In this exercise, we look for the biaxial strain in the (010) plane at which GeSn (Imm2) has a mean nearest-neighbour distance of 2.609 Å, to within 0.002 Å. The calculations use r2SCAN in the unnamed code. Keep in mind that runs exist for -1, 0, +1 and +2 % only.

Starting at 0 %, we obtain 2.622 Å. So far the value is too high. Since stretching a crystal usually moves its atoms apart, the next run uses -1 %, which gives 2.608 Å. This lies within the tolerance of the target, so no further runs are needed.